Which share of V replaced by Ti gives VO2 (C2/m) a lattice parameter c of 6.62 Å, within 0.01 Å? Runs with PBE in the unnamed plane-wave code settle this. Only 0, 25, 50, 75 and 100 % may be used as settings for the runs.

Starting at 0 %, the calculation gives 6.43 Å. Since the first run was already at an end of the range and came out too low, all remaining settings lie on one side. 50 % is next and gives 6.55 Å. Linearly, the target would lie at about 79 %. The closest setting available is 75 %. It gives 6.59 Å. A straight line through the two latest results meets the target near 94 %, so the next run is at 100 %: 6.62 Å. This is within the tolerance of the target, so the search ends here.